At which biaxial strain in the (001) plane does the density of Ti2N (rutile) come to 4.77 g/cm³, within 0.01 g/cm³? I tried to answer this with PBEsol calculations in VASP. The settings available to me were limited to 0, +1.2, +2.4 and +3.6 %.

I started at 0 % and got 5.04 g/cm³.

So far the value was too high. It is well established that stretching a crystal usually lowers its density, so the next setting to try was +2.4 %, and it gave 4.86 g/cm³.

The linear estimate from the last two runs is about +3.6 %. The nearest setting I can use is +3.6 %, which gives 4.77 g/cm³.

Since this is within the tolerance, there was no need for another run.